### A density to order: picking from crystals that contain iridium

To find which of 12 crystals that contain iridium reaches a density of 19.32 g/cm³, to within 0.50 g/cm³, the candidates go through PBE calculations in VASP 6.6.1 one at a time. The mean atomic mass of every candidate is already known and listed below.

| candidate | structure | mean atomic mass (u) |
|---|---|---|
| NbIrRu2 | Heusler | 121.8 |
| AlNiRhIr | R3m | 95.2 |
| AgPtIr3 | R3m | 175.9 |
| CoNi2Cu4Ir | Pm | 77.8 |
| Al4CuIr | I422 | 60.6 |
| Al6CoIr5 | Cmmm | 98.5 |
| PtIr3 | P2/m | 192.9 |
| Al3CoPtIr | P4mm | 87.9 |
| CoNi5Ir2Si8 | Pm | 60.1 |
| Al2CoIr | Heusler | 76.3 |
| Li2GaIr | F-43m | 69.0 |
| NiIrRu2 | I4/mmm | 113.3 |

The search is guided by earlier results for crystals that contain iridium, in which a higher mean atomic mass usually came with a higher density.

The first candidate is CoNi2Cu4Ir, with a density of 10.77 g/cm³. The result lies below the target. We move to a crystal with a higher mean atomic mass, AgPtIr3 (175.9 u), and get 19.15 g/cm³. This is the crystal the search was looking for, found after two runs.